The thickness of a film with (110) faces that gives ZnGeP2 (I-42d) a chosen mean nearest-neighbour distance

The target is a mean nearest-neighbour distance of 2.281 Å for ZnGeP2 (I-42d), within 0.003 Å. The setting to vary is thickness of a film with (110) faces. Each run uses PBE in GPAW. The settings at which a calculation may be performed are restricted to 3.9, 5.8, 7.8 and 9.7 Å.

Start at 9.7 Å. The result is 2.335 Å.

The first run used a setting at one end of the range. Its result was too high. Only settings on one side remain. The next run uses 5.8 Å. It gives 2.321 Å.

The result came closer to the target. The next run moves further, to 3.9 Å. It yields 2.279 Å.

The value is close enough to the target. No further runs are needed.